The question was which share of Ag replaced by Cu gave Ag (fcc) a mean nearest-neighbour distance of 2.674 Å, within 0.010 Å. It was answered with calculations using PET-MAD-S 1.6 in UPET. Runs were possible only at the following settings: 0, 25, 62.5, 75 and 100 %.

Starting at 0 %, the calculated value was 2.912 Å. A value that was too high came from the first run, which had used the setting at the end of the range. The search therefore continued with 62.5 % on the only side left, and this run gave 2.673 Å. The tolerance was met at this point, and the search ended. Interpolating between the runs, exactly 2.674 Å would have been reached at about 62.2 %.